Which biaxial strain in the (10-10) plane brings LiOsO3 (R-3c) to the target volume per atom?

At which biaxial strain in the (10-10) plane does the volume per atom of LiOsO3 (R-3c) come to 9.672 Å³, within 0.020 Å³? We answer this with PBEsol calculations in VASP 6.6.1. Calculations are only available at the following settings: -1.5, 0, +1.5 and +3 %.

The first run, at 0 %, gives 9.820 Å³.

The value so far is too high. Since stretching a crystal usually gives it more volume, the next setting to try is −1.5 %, which gave 9.662 Å³. That is inside the tolerance for a target of 9.672 Å³, so we stop after two runs.